The change in volume per atom across point defects in crystals that contain selenium and the choice of a candidate

The aim of this numerical experiment is to find, among 13 point defects in crystals that contain selenium, one whose change in volume per atom is 1.18 % within 0.10 %. The change in volume per atom is calculated with r2SCAN+D3(BJ) in the unnamed plane-wave code, one candidate at a time.

For each candidate, the distance to the site's neighbours is already known from previous calculations, as the table shows.

| candidate | crystal structure | defect | mean distance to neighbours (Å) |
|---|---|---|---|
| SnSeS | P3m1 | Br-doped, cell of 27 atoms | 2.897 |
| Hf2TiTaSe8 | C2/m | Te-doped, cell of 36 atoms | 2.820 |
| Zr2Hf3Se7S3 | P3m1 | Br-doped, cell of 45 atoms | 2.834 |
| ZrSeS | C2/m | P-doped, cell of 36 atoms | 2.549 |
| NbSn2Se3S3 | P3m1 | As-doped, cell of 36 atoms | 2.574 |
| ZrSn2SeS5 | P3m1 | Bi-doped, cell of 36 atoms | 3.022 |
| SiSe2 | Ibam | V-doped, cell of 36 atoms | 2.339 |
| W4Se7S | Pm | I-doped, cell of 24 atoms | 2.789 |
| WTeSe | P-6m2 | Nb-doped, cell of 24 atoms | 2.760 |
| TaMoSe2S2 | P-6m2 | P-doped, cell of 24 atoms | 2.448 |
| CdSe | rock salt | S-doped, cell of 54 atoms | 2.761 |
| TiPt2SnSe8 | P3m1 | Al-doped, cell of 48 atoms | 2.569 |
| GaSe | P-6m2 | Co-doped, cell of 32 atoms | 2.364 |

Among point defects in crystals that contain selenium, a larger distance to the site's neighbours has in earlier results mostly gone together with a larger change in volume per atom. The search uses this to decide which candidate to try.

For P-doped TaMoSe2S2, with which the search opens, the result is 0.10 %.

Because the last result is too low, we move to As-doped NbSn2Se3S3, whose distance to the site's neighbours of 2.574 Å is larger. The calculation yields -0.16 %.

Contrary to the guiding rule, As-doped NbSn2Se3S3 moved the result away from the target, indicating that more than the distance to the site's neighbours is involved. We continue with the remaining candidates. Since the result lies below the target, we turn to a crystal with a larger distance to the site's neighbours, namely S-doped CdSe at 2.761 Å. It gives -0.43 %.

Against the expectation, the value for S-doped CdSe lies further from the target, which shows that the distance to the site's neighbours does not determine the outcome by itself. We proceed with the search. To raise the value toward the target, a crystal with a larger distance to the site's neighbours is chosen next: Br-doped SnSeS, at 2.897 Å, which gives 2.96 %.

The straight line through the last two results hits the target near 2.826 Å in distance to the site's neighbours. Of the crystals left, Te-doped Hf2TiTaSe8 is nearest, with 2.820 Å. It comes out at 1.18 %.

With this value inside the tolerance, the crystal sought has been found, and the search ends after five runs.